# Finding the biaxial strain in the (0001) plane that gives B (R-3m) the wanted minimum direct gap

Our goal here: a minimum direct gap of 1.25 eV for B (R-3m), within 0.03 eV, by choosing the right biaxial strain in the (0001) plane. All runs are done with PBEsol in VASP. You can pick from -3, -2, -1 and 0 %, and no other settings are possible for the runs.

At 0 %, our first calculation gives 1.67 eV. The first run used the setting at one end of the range, and its result was already too high. That leaves only the settings on one side, so the next run uses -1 %, which gives 1.48 eV. A linear estimate from the last two runs points to about -2.2 %. We take -2 %, the closest available setting, and get 1.27 eV. This value is close enough to the target, and we stop after three runs.